# Target mean nearest-neighbour distance for BiSb6AsSe12 (Pm): scan of biaxial strain in the (001) plane

The mean nearest-neighbour distance of BiSb6AsSe12 (Pm) is to reach 2.790 Å within 0.001 Å. The biaxial strain in the (001) plane needed is found by calculations with PBE+D3(BJ) in VASP. The available settings are limited to -1, -0.5, 0, +0.5 and +1 %.

At -1 % the value is 2.782 Å. As stretching a crystal usually moves its atoms apart, a value that is too low points to -0.5 %. That run gives 2.786 Å.

A straight line through the last two runs reaches the target at about 0.00 %. The nearest available setting, 0 %, gives 2.790 Å. The search is complete after three runs, as this result lies within tolerance.